Calculations with MACE-MPA-0+D3(BJ) in MACE were made, one candidate at a time, to find which of 9 crystals that contain aluminium had a bulk modulus of 68 GPa within 5 GPa. Earlier calculations had already given the mean nearest-neighbour distance of every candidate. These values are listed below.

| candidate | mean nearest-neighbour distance (Å) |
|---|---|
| AlInAg2O4 (P-6m2) | 2.07 |
| Al2TeSe (R3m) | 2.54 |
| BaHfAl2O6 (P4/mmm) | 2.00 |
| Zn3Al2GaTl3O12 (Cm) | 1.97 |
| LaLuAl2O6 (P4/mmm) | 2.00 |
| Li2AlGaO4 (Pc) | 1.85 |
| Al2In2Sb3P (Pmm2) | 2.56 |
| AlNO4 (P3_121) | 1.45 |
| AlGa3In2As6 (C222) | 2.50 |

Among crystals that contain aluminium, earlier results had shown that the bulk modulus was mostly lower where the mean nearest-neighbour distance was larger. The candidates were picked with this in mind.

The first candidate was LaLuAl2O6, with a bulk modulus of 201 GPa. The value was above the target. A larger mean nearest-neighbour distance was needed, and Al2In2Sb3P, at 2.56 Å, gave 57 GPa. Too low, so the search moved to a smaller mean nearest-neighbour distance, choosing Al2TeSe at 2.54 Å. It gave 30 GPa. Against the rule of thumb, Al2TeSe took the result further from the target. The mean nearest-neighbour distance was clearly not the only factor, and the search continued. Since the value fell short of the target, AlGa3In2As6, with its smaller mean nearest-neighbour distance of 2.50 Å, was taken next, giving 65 GPa. This one fell within the tolerance and was taken as the result of the search for 68 GPa.